Goal: a maximum zone-centre phonon frequency without LO shift of 376 cm⁻¹, within 30 cm⁻¹, among 11 crystals that contain magnesium. The maximum zone-centre phonon frequency without LO shift comes from SevenNet-l3i5 calculations in SevenNet, one candidate at a time.

The following table gives the known mean atomic mass for every candidate.

\begin{tabular}{lr}
\hline
candidate & mean atomic mass (u) \\
\hline
NaMgSb (P4/nmm) & 56.35 \\
La2MgSiO6 (P4/mmm) & 42.62 \\
Mg2Bi (I4/mmm) & 85.86 \\
MgHg3O4 (Pm) & 86.26 \\
Mg2Mn2Te3Se (P3m1) & 77.53 \\
MgZnO2 (R3m) & 30.42 \\
Mg2SO4 (P2/c) & 20.67 \\
MgInHC (P4/mmm) & 38.04 \\
MgZn7S8 (Pm) & 46.15 \\
MgZn2CdTe4 (P3m1) & 97.23 \\
Li2MgNb2O7 (I4/mmm) & 28.00 \\
\hline
\end{tabular}

Earlier results for crystals that contain magnesium show that those with a higher mean atomic mass mostly have a lower maximum zone-centre phonon frequency without LO shift. This guides the choice of the next candidate.

1. The first candidate is NaMgSb, and its maximum zone-centre phonon frequency without LO shift comes out as 221 cm⁻¹.
2. Below target. The next choice is La2MgSiO6, with a lower mean atomic mass of 42.62 u, giving 887 cm⁻¹.
3. The last two results, on a straight line, call for a mean atomic mass near 53.15 u. MgZn7S8 comes closest with 46.15 u and gives 358 cm⁻¹.

This is the crystal that was looked for, so the search ends here.